# Searching crystals of space group P4/mmm for a chosen density

We searched 17 crystals of space group P4/mmm for one with a density of 10.2 g/cm³, within 0.4 g/cm³, computing the density of each candidate in turn with WC in GPAW 26.7.0.

The mean atomic mass, already known for every candidate, is listed below.

```
candidate,mean atomic mass (u)
SrLi4Se2I2,59
Al2Cu,39
SnSF2,47
AgPt,151
SrCa2PN,43
Al2RhIr,87
NbCo2Ni,67
LiInO,46
Zr2TiIn,86
NiAg,83
TeSe,103
TaCo2Ru,100
TiIn,81
LiMg,16
HfTaGe2,126
CaCuO2,34
LaPbBi2,191
```

Earlier results for crystals of space group P4/mmm show that those with a higher mean atomic mass mostly have a higher density, which guides the choice among these candidates.

Starting with Al2Cu, we obtain 4.1 g/cm³. Too low, so a higher mean atomic mass was needed next. TaCo2Ru, with a mean atomic mass of 100 u, yields 13.1 g/cm³. Joining the last two results by a straight line suggests a mean atomic mass of roughly 80 u. The closest remaining candidate is TiIn, at 81 u, which yields 7.3 g/cm³. The last two results, taken on a straight line, call for a mean atomic mass near 90 u, and the best match remaining, Al2RhIr with 87 u, gives 10.8 g/cm³. Since the result is too high, we chose NiAg, whose mean atomic mass is lower at 83 u, and obtained 10.2 g/cm³. That is close enough to the target, 10.2 g/cm³, and the search ends with this crystal after five runs.